# Choosing among crystals of three elements to match a set band gap

This page records a search among 9 crystals of three elements for a band gap of 2.48 eV, with a tolerance of 0.10 eV. Each candidate is calculated in turn with optB88-vdW in SIESTA 5.4.2.

We already have the formation energies of all the candidates from earlier work:

```
candidate  structure  formation energy (eV/atom)
YVO4        I4_1/amd                     -3.3866
GeSb4Te7       P-3m1                     -0.1401
Al2SeS           R3m                     -1.0368
ScVO4       I4_1/amd                     -3.2434
CdSnTe2         P4mm                     -0.0768
Hg6Se5S           R3                     -0.3040
CaZnO2      I4_1/amd                     -2.6253
BeSiP2         P-6m2                      0.4200
TaNbS5          Amm2                     -0.8373
```

For crystals of three elements, previous results suggest that the band gap is usually smaller when the formation energy is higher. This steers the search. For TaNbS5, the first candidate, the calculated band gap is 0.00 eV. Since the value is too low, a crystal with a lower formation energy comes next. That is YVO4, at -3.3866 eV/atom, and it yields 2.82 eV. The last two results, taken on a straight line, reach the target at a formation energy of approximately -3.0792 eV/atom. The candidate closest to this value is ScVO4 (-3.2434 eV/atom), for which the result is 2.51 eV. The result meets the target of 2.48 eV, so this is the crystal we wanted.